To identify which of 15 crystals of space group R3m that contain phosphorus reaches a longitudinal speed of sound of 4.3 km/s within 0.1 km/s, the longitudinal speed of sound is calculated candidate by candidate with PBE as implemented in VASP 6.6.1. The following table lists the candidates together with their volume per atom, taken from earlier calculations.

| candidate | volume per atom (Å³) |
|---|---|
| RbScPBr | 28.66 |
| Ga5As4P | 23.14 |
| InBPN | 14.15 |
| Al4InAs2P3 | 22.97 |
| GaBSbP | 19.68 |
| GaBP2 | 16.09 |
| Al2AsP | 22.16 |
| Al4SbAs2P | 24.41 |
| In2AsP | 28.01 |
| AlIn4As3P2 | 27.06 |
| In5Sb2As2P | 31.66 |
| Al2In3As4P | 26.44 |
| AlBSbP | 19.84 |
| Al5As3P2 | 22.43 |
| AlIn4As4P | 27.70 |

Earlier results for crystals of space group R3m that contain phosphorus show that those with a larger volume per atom mostly have a lower longitudinal speed of sound. This trend was used to guide the choice of candidates.

For AlBSbP, the first crystal calculated, the longitudinal speed of sound comes out as 6.4 km/s. This result is too high, so a crystal with a larger volume per atom is taken next: RbScPBr, with a volume per atom of 28.66 Å³. It gives 4.0 km/s. The last two results, joined by a straight line, indicate a volume per atom of approximately 27.56 Å³. The candidate closest to this, AlIn4As4P (27.70 Å³), gives 4.3 km/s. This crystal is therefore the one that was sought, and the search was concluded after three runs.